**Locating the strain along [1-100] under uniaxial stress at which CuCl (wurtzite) reaches a target volume per atom**

At which strain along [1-100] under uniaxial stress does the volume per atom of CuCl (wurtzite) reach 19.990 Å³, within 0.009 Å³? This is answered with PW91 calculations in VASP. The available settings are limited to -2, -1, 0, +1 and +2 %.

The first run, at 0 %, gives 19.910 Å³.

The last result was too low. Given that stretching a crystal usually gives it more volume, +2 % is chosen next. It yields 19.991 Å³.

This is within tolerance. The search ends.